The mean nearest-neighbour distance of Ni3PtRu3Ge4 (P3m1) was to be brought to 2.435 Å, within 0.001 Å, by choosing the biaxial strain in the (0001) plane. Each run used MACE-MPA-0 in MACE. Runs were possible only at -2.25, -1.5, -0.75 and 0 %.

A first calculation at -2.25 % returned 2.413 Å. The value so far was too low. Since stretching a crystal usually moves its atoms apart, the next run used -0.75 %, which gave 2.427 Å. A linear estimate from the last two runs put the target near +0.11 %. The run at 0 %, the closest setting available, gave 2.435 Å. This was close enough to 2.435 Å to end the search. In total it took three runs.

The table below records every run from this study in the order it was carried out.

```
strain (%)	mean nearest-neighbour distance (Å)
-2.25	2.413
-0.75	2.427
0	2.435
```